Which of 10 crystals that contain mercury reaches a band gap of 0.317 eV, within 0.030 eV? To answer this, the band gap is computed with PBE in GPAW for one candidate at a time.

Each candidate's mean atomic mass is already known and serves as a guide. The values are listed below.

| candidate | mean atomic mass (u) |
|---|---|
| Zn2Hg2SeS3 (Pmm2) | 88.4 |
| ZnIn4HgS8 (F-43m) | 70.1 |
| Cd4Hg2Se5S (P3m1) | 106.5 |
| CdHgS2 (Pmm2) | 94.3 |
| LiHgSnSb2 (P-4m2) | 114.0 |
| Hg2SeS (P6_3mc) | 128.1 |
| MnHgSi (half-Heusler) | 94.5 |
| Hg2TeS (P-4m2) | 140.2 |
| CdHgS2 (R3m) | 94.3 |
| Ba2HgB2O6 (R-3m) | 53.9 |

In earlier results for crystals that contain mercury, crystals whose mean atomic mass is higher mostly have a band gap that is smaller, which serves as a guide for the selection.

The first candidate is CdHgS2 (Pmm2), whose band gap comes out as 0.237 eV.

This is too low, so the next candidate should have a lower mean atomic mass. The choice is Zn2Hg2SeS3, whose mean atomic mass is 88.4 u, and it gives 0.321 eV.

This crystal satisfies the target within the tolerance, which ends the search after two runs.